For Mg3ZnO4 (P4/mmm), the biaxial strain in the (001) plane giving a volume per atom of 9.262 Å³ within 0.010 Å³ is sought by calculation (PBEsol, VASP). Runs can be set up at -2.4, -1.6, -0.8 and 0 %. Intermediate settings are not possible.

Initial setting −0.8 %. Result: 9.352 Å³. So far the value is too high. The next run uses −1.6 %, chosen because stretching a crystal usually gives it more volume. It gives 9.261 Å³. That meets the target 9.262 Å³ within tolerance. Search stopped after two runs. Exactly 9.262 Å³ would lie at about −1.591 %, interpolated from the runs.